Which of 14 crystals of space group P3m1 has a shear modulus of 37 GPa, within 5 GPa? Calculations with PBEsol in VASP 6.6.1, one candidate at a time, can find out.

Each candidate's mean nearest-neighbour distance has been calculated before, and the values are listed below.

```
candidate   mean nearest-neighbour distance (Å)
CuAgRhIr                                 2.6448
AlGa2As2N                                2.1967
MgZn2BeTe4                               2.5783
Be3CdSeS3                                2.1416
Mg3HgSe2S2                               2.5088
MgCd3Se2S2                               2.5350
Si2GeC3                                  1.8962
Zn4Te3Se                                 2.5561
AlTlAsP                                  2.4489
Si4SnC5                                  1.8999
Hg6SeS5                                  2.5561
ScAl5N6                                  1.9083
CaMg2BiP                                 2.7541
SrCdSnH2                                 2.0434
```

Guided by earlier results for crystals of space group P3m1, the search relies on the finding that those with a larger mean nearest-neighbour distance mostly show a lower shear modulus.

A calculation for Mg3HgSe2S2 opens the search and yields 16 GPa.

Since the value is below the target, AlTlAsP follows, its mean nearest-neighbour distance of 2.4489 Å being smaller. It returns 29 GPa.

Below the target, then. Next in line is AlGa2As2N, chosen for its smaller mean nearest-neighbour distance of 2.1967 Å, and it gives 39 GPa.

This crystal fits, and the search ends here.